The question is which of 10 crystals that contain zinc has an effective electron mass of 0.30 mₑ. A tolerance of 0.01 mₑ is allowed. Each candidate is calculated one at a time with PBE+D3(BJ) in VASP. The structures used here come from a relaxation with PBEsol. The band gaps below are taken from earlier calculations, one per candidate.

```
candidate	structure	band gap (eV)
ZnIn2Te4	I-4	0.94
ZnCdSiO4	Imma	1.18
ZnCdGeO4	Imma	0.70
Zn5Se4S	R3m	1.41
MgZnSi2O6	R3	4.64
ZnHgSe2O8	Pm	1.47
Zn3Hg2SeS4	R3m	0.55
MgZn2CdO4	R3m	0.57
Mg3Zn2CdO6	P3m1	1.64
InGaZnO4	R3m	1.27
```

For crystals that contain zinc, band gaps and effective electron masses mostly rise together in earlier results. So a larger band gap points to a larger effective electron mass. The choice follows this rule.

The first candidate is Zn5Se4S. Its effective electron mass comes out as 0.12 mₑ. The result lies below the target. So we move to a larger band gap. Mg3Zn2CdO6, with 1.64 eV, gives 0.30 mₑ. This crystal meets the target of 0.30 mₑ. The search stops here.